The aim is to find, among 15 crystals of four elements, a crystal with a formation energy of -1.39 eV/atom, accepted within 0.09 eV/atom. Each candidate is calculated separately with PBE, using Quantum ESPRESSO 7.5.

The candidates are listed below together with their mean atomic mass, which does not need to be calculated.

| candidate | mean atomic mass (u) |
|---|---|
| Li2NbCr3O8 (R-3m) | 27.91 |
| Ga5AsP3N (Cm) | 53.05 |
| Zn3Cd3Se5S (P3m1) | 80.02 |
| Ta3Nb3S4O4 (Pm) | 72.41 |
| ScAl2GaO6 (P2_1/c) | 26.46 |
| LuGaAg2O4 (P1) | 65.55 |
| Ca2TaBiO6 (I4/m) | 56.61 |
| Al2Ga5InN8 (Cm) | 39.34 |
| Pb6Te2SeS3 (P2/m) | 139.46 |
| KSbSO2 (P4mm) | 44.98 |
| CaZr2SnO6 (Pmm2) | 43.72 |
| HfSi2SnO8 (P-1) | 40.11 |
| GeBi2Te2Se2 (Imm2) | 129.10 |
| NiRuSiGe (P2_1) | 65.12 |
| Mo4BP2C (P-3m1) | 58.57 |

In earlier results for crystals of four elements, the formation energy mostly rises with the mean atomic mass, so that a higher mean atomic mass goes with a higher formation energy. The candidates are chosen accordingly.

For the first candidate, Li2NbCr3O8, the calculation gives -2.20 eV/atom.

The result is below the target. The search therefore moves to a crystal with a higher mean atomic mass, Ca2TaBiO6 (56.61 u), which gives -2.44 eV/atom.

The calculation for Ca2TaBiO6 did not follow the rule of thumb and moved away from the target. This means the mean atomic mass does not account for everything, and further candidates are tried. To bring the value up, the next candidate should have a higher mean atomic mass. The choice is Zn3Cd3Se5S, at 80.02 u, which gives -0.65 eV/atom.

The last two results, joined by a straight line, meet the target at a mean atomic mass of about 70.34 u. Of the remaining crystals, Ta3Nb3S4O4 (72.41 u) is closest. It gives -1.40 eV/atom.

The search is complete after four runs, because this crystal matches the target within the tolerance.